# Finding the share of Te replaced by S that gives In2TeC (R3m) a target density

We look for the share of Te replaced by S at which In2TeC (R3m) has a density of 5.8 g/cm³, within 0.1 g/cm³, and run revPBE+D3(BJ) calculations in CP2K to find it. For this question, the data set offers runs at 0, 33.3, 66.7 and 100 % and nowhere else.

We start at 0 % and obtain 6.2 g/cm³. A value that is too high at the outermost setting leaves only one direction open. The search therefore tries 66.7 % next and obtains 5.8 g/cm³. This meets the target. The answer is 66.7 %, which gives 5.8 g/cm³.